The question is which of 12 crystals that contain nitrogen has a density of 7.58 g/cm³, within 0.20 g/cm³. I calculated candidates one at a time using PBEsol in VASP. Known mean atomic mass of the candidates:

```
candidate   structure  mean atomic mass (u)
YSc2N3           C2/c                    37
Sc5B2N7          C2/m                    25
Ga3InAs2N2       Fmm2                    63
Hf2Nb2CN3          Pm                    75
Zr2Hf4CN5          Cm                    82
InWN2        P6_3/mmc                    82
NbVN2              Cm                    43
ScZr3N4         Pm-3m                    47
Nb3CrC2N2          Cm                    48
La5AsN4          C2/m                    83
Zr3TiN2            Pm                    58
CrAlWN3           R32                    51
```

For crystals that contain nitrogen, earlier results point to a pattern: a higher mean atomic mass usually comes with a higher density. That is what I went by here.

The first candidate is Hf2Nb2CN3, and its density comes out as 11.14 g/cm³. Above the target, so I went to a lower mean atomic mass. Nb3CrC2N2 (48 u) gives 7.72 g/cm³. This crystal fits the target within the tolerance, and I stopped the search after two runs.